**Matching a set band gap within a group of crystals of space group R-3m**

Which of 11 crystals of space group R-3m has a band gap of 4.543 eV, within 0.200 eV? We calculate the band gap for one candidate at a time. Each run uses r2SCAN+D3(BJ) in GPAW. We start from known values. The table shows the formation energy of each candidate, taken from earlier calculations.

```
candidate,formation energy (eV/atom)
ScHO2,-2.7870
Hf3TiTe8,-0.9320
Bi2TeSe2,-0.3451
K2SeBr3Cl3,-1.2772
Rb2SeBr3Cl3,-1.3201
Bi2Se3,-0.4351
Bi2Te3,-0.2638
GaP,-0.3539
Li9PN2,-0.4785
B4PN3,-0.8034
Zn3CdCl8,-1.3732
```

Among crystals of space group R-3m, a higher formation energy mostly goes with a smaller band gap. This is known from earlier results. It guides the choice of candidates. GaP is calculated first. Its band gap is 1.015 eV. This is too low. So we pick a crystal with a lower formation energy: Zn3CdCl8, with −1.3732 eV/atom. It gives 4.674 eV. This crystal meets the tolerance. The search ends after two runs.